## Finding the share of Sc replaced by Pb that gives ScS (rock salt) a wanted volume per atom

Question: at what share of Sc replaced by Pb is the volume per atom of ScS (rock salt) equal to 21.764 Å³, within 0.400 Å³? Method: PBEsol calculations with Quantum ESPRESSO. Only the settings 0, 25, 50, 75 and 100 % are available for runs.

A first run at 75 % gives 23.763 Å³.

The result lies above the target. A second run at 25 % shows which way to go: it gives 19.285 Å³.

Draw a straight line through the last two results: it hits the target near 53 %. The nearest setting we can use is 50 %, and it gives 21.547 Å³.

This meets the target within the tolerance, and the search ends.